The band gap of InSe (C2/m) depends on the biaxial strain in the (001) plane. Runs with LDA in FLEUR MaX-R8.1 are used to find where it comes to 0.60 eV, within 0.01 eV. The structures used here come from an earlier relaxation with PBE+D3(BJ). Runs can only be done at -1.5, -1, -0.5 and 0 %. Nothing in between is available.

The first run, at 0 %, gives 0.43 eV. Run 1 was at an end of the available range. The value was too low. The search continues on the one remaining side. Setting −1 % gives 0.61 eV. The run at −1 % gives 0.61 eV, which meets the target, after two runs in total. For exactly 0.60 eV, interpolation between the runs suggests about −0.944 %.